Which of the crystals that contain titanium reaches the wanted shear modulus?

This page follows a search among 12 crystals that contain titanium for a shear modulus of 90 GPa, within 3 GPa. Each candidate gets its own rigid-ion Morse calculation in LAMMPS. We start from the volume per atom of each candidate, which earlier calculations provide. These values appear in the table below.

```
candidate,structure,volume per atom (Å³)
TiSiSn2O8,P-1,10.62
Ba2SrTi3O9,Cmmm,12.57
Mg2ZrTiO6,R3,11.24
TiSiSnO6,P1,15.22
Sr2ZrTiO6,P4/m,13.15
TiZn3NiSiO8,R3m,10.00
Ti2ZnNiO6,R3,10.38
Ti2SiGeO8,C2/m,9.65
TiSi3O8,P2/m,8.84
Ba2Zr2Ti3O12,R-3,13.26
BaCaTi2O6,Fm-3m,12.16
Ti2AlCuO6,R3,9.50
```

We choose candidates using a trend from earlier results for crystals that contain titanium: where the volume per atom is larger, the shear modulus is mostly lower.

We start with TiSiSnO6, which gives 34 GPa. The value falls short, and BaCaTi2O6 (volume per atom 12.16 Å³, which is smaller) comes next, giving 95 GPa. Fitting a straight line to the last two results gives about 12.41 Å³ for the volume per atom. The closest candidate left is Ba2SrTi3O9 (12.57 Å³), which yields 89 GPa. So this crystal is the one we look for, found after three runs.